### Finding the right pressure for a chosen band gap in BaHfAl2O6 (R32)

The goal is a band gap of 3.32 eV for BaHfAl2O6 (R32), give or take 0.01 eV. The question is what pressure gets there. We use PBE calculations in CP2K to find out. Runs were possible at a fixed set of settings only. These were 0, 3, 6 and 12 GPa.

We start at 3 GPa. The result is 3.28 eV. This falls short of the target. A single run cannot show the trend, so we test 12 GPa. It gives 3.39 eV. Fitting a straight line to the last two runs gives about 6.3 GPa. So the next run is at 6 GPa. It gives 3.32 eV. The target is reached, and the search ends after three runs.